PtRu3 (Imm2): finding the biaxial strain in the (001) plane that gives a chosen density of states near the Fermi level

For PtRu3 (Imm2) I wanted the biaxial strain in the (001) plane at which the density of states near the Fermi level reaches 1.23 states/eV per atom, within 0.01 states/eV per atom. I searched for it with PBE calculations in SIESTA. The available settings are 0, +0.75, +1.5 and +2.25 %. No runs are possible between or beyond these values.

I began with a run at 0 % and got 1.14 states/eV per atom. The first run, made at the limit of the available settings, produced a value that was too low. All remaining candidates therefore lay on one side of it, and of these I took +1.5 %, which gave 1.20 states/eV per atom. Drawing a straight line through the last two results, I expected the target near +2.25 %. The closest setting I could use was +2.25 %, which gave 1.23 states/eV per atom. Since this lies within the tolerance, no further runs were needed. The search took three runs in total.